The question is at which biaxial strain in the (001) plane the volume per atom of Co2Ir (C2/c) reaches 12.05 Å³, within 0.02 Å³. I answer it with MACE-MPA-0 calculations in MACE 0.3.16. I can run the calculations at -2.25, -1.5, -0.75 and 0 % and at no other settings.

My first run is at 0 %. It gives 12.19 Å³.

The value so far is too high. Since stretching a crystal usually gives it more volume, I move to -0.75 %, which gives 12.06 Å³.

That is within the tolerance, and the search stops here.